Goal: among 12 crystals that contain tantalum, find one whose effective electron mass is 1.375 mₑ within 0.040 mₑ. Method: PBE calculations in VASP 6.6.1, one candidate after another.

Each candidate's band gap is known from earlier calculations. The values are:

| candidate | structure | band gap (eV) |
|---|---|---|
| YTaPb2O6 | Amm2 | 2.84 |
| Ta2SbAsO8 | Pnn2 | 2.91 |
| ScTaO4 | P2_1/c | 3.70 |
| ScHf2TaO8 | I-4 | 3.69 |
| ScTaO4 | C2/m | 3.56 |
| Rb2TaNbO6 | Fm-3m | 1.70 |
| TaCrO4 | Cmcm | 1.27 |
| Ta2PbO6 | R3 | 3.03 |
| MgTa2SnO8 | Amm2 | 2.19 |
| TaNbAs2O10 | P4mm | 3.27 |
| TaNbAs2O10 | Pm | 1.32 |
| TaBiSe4 | C2/c | 0.50 |

Earlier results for crystals that contain tantalum show that those with a larger band gap mostly have a larger effective electron mass. This rule guides the choice of the next candidate.

First, TaCrO4 is calculated. The result is an effective electron mass of 0.881 mₑ. Too low. Following the rule of thumb, we pick MgTa2SnO8, with a larger band gap of 2.19 eV. The result is 1.021 mₑ. This is too low, so the next candidate should have a larger band gap. We take Ta2PbO6, whose band gap is 3.03 eV. It gives 1.160 mₑ. The value is short of the target, so a crystal with a larger band gap comes next. For ScTaO4 (C2/m), with 3.56 eV, the result is 0.958 mₑ. The result for ScTaO4 (C2/m) moved away from the target, against the rule of thumb. So the band gap does not decide everything. The search continues. To raise the result, we choose a larger band gap. The candidate ScTaO4 (P2_1/c) (3.70 eV) gives 1.401 mₑ. This matches the target of 1.375 mₑ within the tolerance, so this crystal is the one we are looking for.